**Finding the share of Ge replaced by Si that gives GeP (single layer) the mean nearest-neighbour distance we want**

At what share of Ge replaced by Si does the mean nearest-neighbour distance of GeP (single layer) reach 2.288 Å, to within 0.004 Å? In this example we answer that question with MACE-MPA-0 calculations in MACE. We are limited to a fixed set of settings here, namely 0, 16.7, 66.7, 83.3 and 100 %, so no other values can be chosen.

A first run at 100 % returns 2.269 Å. Our first run sat at one end of the range of settings, and the value it gave was too low. The only way forward is towards the other end, so we try 83.3 % next and obtain 2.280 Å. If we draw a straight line through the last two results, it meets the target at roughly 71 %. We therefore run at 66.7 %, the closest available setting, and get 2.289 Å. That falls within the tolerance, and the search is complete.

Here, in order, is the full list of runs that we have just worked through.

\begin{tabular}{lr}
\hline
share replaced (\%) & mean nearest-neighbour distance (Å) \\
\hline
100 & 2.269 \\
83.3 & 2.280 \\
66.7 & 2.289 \\
\hline
\end{tabular}